The aim here is to find the strain along a shortest lattice vector under uniaxial stress at which the band gap of GaInS2 (single layer) reaches 1.91 eV, within 0.01 eV. This is done with calculations using PBE in VASP. Calculations can only be carried out at the following settings: -0.5, 0, +0.5 and +1 %.

The first run, at 0 %, gives 1.88 eV. The result lies below the target, but with only one run it is not clear which way to move. A second run at +0.5 % gives 1.84 eV.

The last two results suggest, using a straight line, that the target lies at about −0.38 %. The run at −0.5 %, the nearest available setting, gives 1.91 eV. This is within the tolerance of the target, so the search ends here.